Identification of a crystal of prescribed band gap among crystals of three elements

Which of 13 crystals of three elements has a band gap of 1.43 eV, within 0.20 eV? The band gap is calculated with HSE06+D4 in the unnamed plane-wave code, one candidate at a time. The geometries used here had been relaxed with PBE.

The candidates are listed below together with their known mean atomic mass.

| candidate | structure | mean atomic mass (u) |
|---|---|---|
| Al3As2P | Imm2 | 43.6 |
| MgZn7O8 | Pm | 38.1 |
| ZnSiO3 | R-3 | 28.3 |
| CaMg2As2 | P-3m1 | 47.7 |
| ZnCdO2 | P3m1 | 52.4 |
| SrCaO2 | R-3m | 39.9 |
| CaMg2N2 | P-3m1 | 23.3 |
| ZnSiO3 | Ibam | 28.3 |
| SrAuAs | P6_3/mmc | 119.8 |
| Al2AsP | Cm | 40.0 |
| Ga3As2P | Imm2 | 65.0 |
| GaIn2N3 | Cm | 56.9 |
| MgZnO2 | P3m1 | 30.4 |

The choice is guided by earlier results for crystals of three elements, in which the band gap is mostly smaller where the mean atomic mass is higher. Starting with MgZn7O8, the result is 2.67 eV. Too high a value calls for a higher mean atomic mass, and ZnCdO2, with 52.4 u, is calculated next, yielding 1.46 eV. The search is ended here, since this crystal is the one sought. It was found after two runs.